For GeSnS2O2 (Cmmm), we look for the pressure that brings the density to 5.72 g/cm³, within 0.03 g/cm³. Each run uses revPBE+D3(BJ) in CP2K 2026.2. The runs are limited to 0, 4, 8, 12 and 16 GPa, and nothing in between.

Running first at 0 GPa, we get 5.13 g/cm³. Right now we are too low. Here the physics helps: pressure raises the density. That points us to 8 GPa, which gives 5.47 g/cm³. The last step helps but doesn't reach the target, so we continue to 12 GPa. That gives 5.61 g/cm³. A straight line through the last two runs hits the target at about 15.1 GPa. The nearest setting we can use is 16 GPa, and it gives 5.74 g/cm³. This one lands close enough to 5.72 g/cm³, inside the tolerance, and the search ends.